We searched for the biaxial strain in the (10-10) plane that brings the band gap of SiO2 (P6_222) to 5.450 eV within 0.009 eV, using PBE in CP2K 2026.2. No setting other than -0.75, 0, +0.75 and +1.5 % can be run.

A first calculation at 0 % yields 5.508 eV. The value is too high. With only one point, the direction is unclear, so we try +0.75 %, which gives 5.451 eV. That is within tolerance, so no further run is needed. The search took two runs.